We look for the biaxial strain in the (001) plane that gives TiFe (CsCl type) a mean nearest-neighbour distance of 2.557 Å, within 0.002 Å. Each run is a PET-OMat-S calculation in UPET. Runs were possible at a fixed set of settings only. These were 0, +1.2, +2.4 and +3.6 %.

We start at +2.4 %. The result is 2.589 Å.

The search tries 0 % next and gets 2.558 Å. The reason for this choice is simple. The value was too high, and stretching a crystal usually moves its atoms apart. The value is within the tolerance. No further runs are needed.